Adjusting biaxial strain in the (0001) plane to set the mean nearest-neighbour distance of Al4Se3S (P3m1)

Calculations with PBE+D3(BJ) in GPAW 26.7.0 were used to find the biaxial strain in the (0001) plane that brings the mean nearest-neighbour distance of Al4Se3S (P3m1) to 2.387 Å within 0.003 Å. The computed settings are restricted to -3, -1.5, 0, +1.5 and +3 %.

A first run was made at −1.5 %. It gives 2.404 Å.

The value obtained so far is too high, and stretching a crystal usually moves its atoms apart. The search therefore moved to −3 %, where the result is 2.389 Å.

The deviation from the target of 2.387 Å is within the tolerance, and the search ends after two runs.